In this exercise we ask at which share of Fe replaced by Co the Young's modulus of Ti2GaFe3 (P6_3/mmc) reaches 120.5 GPa, within 0.5 GPa. We answer it with SevenNet-0 calculations in SevenNet 0.13.0. The available settings are limited to 16.7, 66.7, 83.3 and 100 %.

Run one is at 66.7 % and yields 121.6 GPa. Since the result is too high and one point says nothing about the trend, we also try 16.7 %. This gives 128.6 GPa. Since the last step took us further from the target, we go the other way to 100 %. This gives 116.3 GPa. Now the target is bracketed by 66.7 % and 100 %. We pick 83.3 %, between the two, and get 120.4 GPa. That is close enough to the target of 120.5 GPa, and we can stop.